This run series determines the pressure at which the density of HfC (zinc blende) reaches 10.780 g/cm³, within 0.040 g/cm³. Each run is a PET-MAD-S 1.6+D3(BJ) calculation in UPET. Only the settings 0, 4, 8 and 12 GPa are available for runs.

A first calculation is made at 0 GPa. It returns 10.069 g/cm³. The current value is too low. It is known that pressure raises the density. The search therefore moves to 8 GPa, which gives 10.556 g/cm³.

A straight line through the last two runs reaches the target at about 11.7 GPa. The nearest available setting is 12 GPa. The run at 12 GPa gives 10.773 g/cm³. The result is close enough to the target. The search finishes after three runs.